Which of 13 crystals that contain cadmium has a Debye temperature of 224.4 K, within 20.0 K? The Debye temperature is calculated for one candidate at a time with MACE-MPA-0 in MACE 0.3.16. For each candidate the mean atomic mass is known beforehand:

```
candidate,structure,mean atomic mass (u)
Mg2Zn5CdO8,Cm,38.5
CdSnPb2Se4,R3m,120.2
Zn4CdO5,R3m,45.4
ZnCdSn2Sb4,Ama2,112.8
ZnAl3GaCdO8,R3m,32.6
MgZnCd2O4,P1,47.3
Mg2ZnCdO4,Amm2,36.3
Mg8ZnCdO10,C2/m,26.6
MgCdCu4Si2Se8,Pm,67.4
MnCdTe2,P-4m2,105.6
ZnCdSiGeO6,Pc,37.4
CdCoAs,P4/nmm,82.1
Mg2Zn3CdO6,C2,37.8
```

In earlier results for crystals that contain cadmium, those with a higher mean atomic mass mostly showed a lower Debye temperature. Candidates are chosen with this in mind.

1. Calculation begins with ZnAl3GaCdO8, whose Debye temperature is 567.4 K.
2. Too high, so the search turns to a higher mean atomic mass, choosing MnCdTe2 (105.6 u), which gives 163.2 K.
3. Too low, so the search turns to a lower mean atomic mass, choosing CdCoAs (82.1 u), which gives 148.1 K.
4. CdCoAs moves the result away from the target, so more than mean atomic mass matters. Since the value is too low, MgCdCu4Si2Se8 follows, with its lower mean atomic mass of 67.4 u. The result is 238.0 K.

The search ends here, as this crystal fulfils the requirement.